Films with (110) faces that contain selenium: looking for a chosen surface energy

I look for a surface energy of 0.522 J/m², within 0.010 J/m², among 9 films with (110) faces that contain selenium. The calculations are done with PET-MAD-S 1.6 in UPET 0.3.1, one crystal at a time.

The table below lists the mean nearest-neighbour distance of every candidate, taken from earlier calculations.

\begin{tabular}{lrrr}
\hline
candidate & crystal structure & film & mean nearest-neighbour distance (Å) \\
\hline
Pb5Te4Se(110) & I4/mmm & 12.8 Å & 3.005 \\
HfTiSe4(110) & I4\_1/amd & 9.3 Å & 2.454 \\
GeSe2(110) & I-42d & 10.7 Å & 2.307 \\
Hg2TeSe(110) & Pmc2\_1 & 11.6 Å & 2.678 \\
In2Se3(110) & Imm2 & 3.9 Å & 2.521 \\
ZnBeSe2(110) & I-42d & 5.8 Å & 2.227 \\
Pb4TeSe2S(110) & P4mm & 6.1 Å & 2.782 \\
Sn4PbTe4Se(110) & I4mm & 9.6 Å & 2.961 \\
Ta4SeS(110) & P4mm & 9.4 Å & 2.595 \\
\hline
\end{tabular}

Among films with (110) faces that contain selenium, a larger mean nearest-neighbour distance has mostly gone with a lower surface energy in earlier results, so I let that steer the search.

Starting with GeSe2(110), I get 0.484 J/m².

The result is too low. The next candidate should have a smaller mean nearest-neighbour distance, so I take ZnBeSe2(110), with 2.227 Å, and obtain 0.519 J/m².

That meets the target 0.522 J/m² within the tolerance, so the search ends with this crystal.